**Determination of the strain along [111] under uniaxial stress at which CeB6 (Pm-3m) attains a given maximum zone-centre phonon frequency without LO shift**

For CeB6 (Pm-3m), the maximum zone-centre phonon frequency without LO shift depends on the strain along [111] under uniaxial stress. The aim is to find the setting that gives 1367 cm⁻¹ within a tolerance of 1 cm⁻¹, and SevenNet-l3i5 calculations in SevenNet are used for this. Calculations can be carried out at the following settings only: -0.5, 0, +0.5 and +1 %.

The search is begun at 0 %, where 1365 cm⁻¹ is found. The value falls short of the target, but one run does not show which way to go. A further run at +1 % is made, and 1359 cm⁻¹ is obtained. Drawing a straight line through the two most recent results places the target at about -0.33 %. The calculation is carried out at -0.5 %, the setting closest to this, giving 1368 cm⁻¹. This value is accepted, as it lies within the tolerance of the target.